We search 10 crystals that contain lithium for a mean nearest-neighbour distance of 2.73 Å. The tolerance is 0.04 Å. Candidates are calculated one at a time with SevenNet-l3i5 in SevenNet.

The mean atomic mass is available for all candidates:

```
candidate   structure  mean atomic mass (u)
Cs2LiScCl6       R-3m                 53.04
LiInS2           P3m1                 46.47
Li5Br4Cl       I4/mmm                 38.98
K8LiAlP4         C2/m                 33.61
LiNiBrO6         P312                 26.84
Li2AlGaO4      C222_1                 21.82
LiNiClO6         P312                 21.90
LiPd2Sn       Heusler                 84.62
LiAlO2       P4_12_12                 16.48
Li16Nb2N8O        R-3                 15.74
```

Earlier results on crystals that contain lithium help here. Where the mean atomic mass is higher, the mean nearest-neighbour distance is mostly larger. The next candidate is chosen on this basis.

Starting with LiInS2, we obtain 2.45 Å. The last result is too low. So the next candidate has a higher mean atomic mass: Cs2LiScCl6, at 53.04 u. It gives 2.76 Å. This is the crystal we were looking for. Its result matches the target, 2.73 Å.